This entry searches for the pressure at which the volume per atom of TaNbC2 (P-6m2) is 10.809 Å³, allowing 0.030 Å³. HSE06 calculations in VASP 6.6.1 supply the values. For reference, the settings that can be run are 0, 5, 10 and 20 GPa. Values in between cannot be computed directly.

I start at 0 GPa, which gives 10.976 Å³.

The value so far is too high. Since pressure lowers the volume per atom, the next run moves to 5 GPa, which gives 10.819 Å³. The target of 10.809 Å³ is now met within the tolerance, so the search ends after two runs.